This search varies the biaxial strain in the (001) plane for CoPd3Si3Ge (Pm) until its density comes within 0.01 g/cm³ of 7.90 g/cm³. Each run uses PBEsol in VASP 6.6.1. Runs are possible only at -1, 0, +1 and +2 %.

We start at +1 % and get 7.84 g/cm³. Because stretching a crystal usually lowers its density, a value that is too low calls for a step toward -1 %. That run yields 7.98 g/cm³. A straight line through the last two results puts the target at roughly +0.1 %. At 0 %, the nearest setting available, the value is 7.91 g/cm³. This meets the target of 7.90 g/cm³ within the tolerance, and the search stops.